Which of 14 crystals that contain indium has a band gap of 0.922 eV, within 0.070 eV? To find out, we run PBEsol calculations in FLEUR, one candidate per run. Before any of these calculations, the crystal structures had been relaxed with PBE, which is another method.

Already known for each candidate is its mean atomic mass, shown below.

| candidate | structure | mean atomic mass (u) |
|---|---|---|
| Sc6InN7 | R-3m | 34.5 |
| LiInBiCl | P-6m2 | 91.5 |
| InSn | Cmme | 116.8 |
| Sc4InN5 | C2/m | 36.5 |
| YSc2Ga2InN6 | C2 | 43.1 |
| In3Cu | P4/mmm | 102.0 |
| In2Ag2IBr2Cl | P4mm | 95.9 |
| InAlN2 | I4_1/amd | 42.5 |
| LiIn2Cu3 | P6_3/mmc | 71.2 |
| AlIn4P5 | Imm2 | 64.1 |
| Al3InO6 | R3 | 29.2 |
| InNiCuAg | P4/mmm | 86.2 |
| AlInBi2 | Pmmm | 139.9 |
| In2SbP | P-4m2 | 95.6 |

Earlier results for crystals that contain indium show that those with a higher mean atomic mass mostly have a smaller band gap, so we use that to choose.

Starting with Al3InO6, we get a band gap of 3.417 eV. The value is too high. A crystal with a higher mean atomic mass is taken next, InSn (116.8 u), and gives 0.000 eV. A linear estimate from the last two results suggests a mean atomic mass of roughly 93.2 u. The nearest remaining candidate is LiInBiCl, with 91.5 u, and it gives 0.000 eV. The result lies below the target. The next candidate therefore has a lower mean atomic mass, namely AlIn4P5 at 64.1 u, and gives 0.757 eV. This undershoots. The search turns to YSc2Ga2InN6, whose mean atomic mass is lower at 43.1 u. The result is 1.679 eV. So this is where the search ends up after five runs. From the results so far and the rule we used to steer it, the crystal we want should have a mean atomic mass between 43.1 u and 64.1 u, with 0.922 eV as the goal. None of the candidates we haven't tried yet falls inside that range. The closest result was for AlIn4P5, at 0.757 eV.